Calculations with r2SCAN in VASP are used to determine the pressure at which KSi2BO6 (P2_12_12_1) has a band gap of 6.19 eV, to within 0.02 eV. It should be kept in mind that the calculations were restricted to 0, 1.5, 3 and 4.5 GPa.

The search opens with a run at 3 GPa, which gives 6.43 eV. Being above the target, this result calls for a second run to fix the direction. At 1.5 GPa, the value is 6.32 eV. The last two runs, joined by a straight line, point to roughly −0.3 GPa. At 0 GPa, the closest setting available, the value is 6.19 eV. The value falls within the tolerance, and the search stops here, having used three runs.